A target Young's modulus among crystals that contain ruthenium

Which of 9 crystals that contain ruthenium has a Young's modulus of 259.04 GPa, within 4.00 GPa? We calculate the Young's modulus one candidate at a time with AM05 in VASP 6.6.1. The candidates and their mean nearest-neighbour distance, as found in earlier calculations, are these:

| candidate | mean nearest-neighbour distance (Å) |
|---|---|
| RuGe (CsCl type) | 2.60 |
| FeRu2Pb (Heusler) | 2.69 |
| Al2NiRu (P4/mmm) | 2.53 |
| ScRu (CsCl type) | 2.74 |
| TiRu (CsCl type) | 2.63 |
| ZrRu (CsCl type) | 2.80 |
| HfRu (CsCl type) | 2.77 |
| AlRu2Ge (P4/mmm) | 2.58 |
| FeRu2Sn (Heusler) | 2.66 |

Earlier results for crystals that contain ruthenium point to a trend. A larger mean nearest-neighbour distance mostly comes with a lower Young's modulus, so we pick candidates accordingly.

The first candidate is TiRu, with a Young's modulus of 305.48 GPa. The value is above the target. A larger mean nearest-neighbour distance is therefore sought, and ScRu (2.74 Å) is calculated next, giving 153.03 GPa. The linear estimate from the last two results points to a mean nearest-neighbour distance near 2.66 Å. The nearest remaining crystal is FeRu2Sn (2.66 Å), which gives 257.66 GPa. The value is within the tolerance, so the search ends with this crystal after three runs.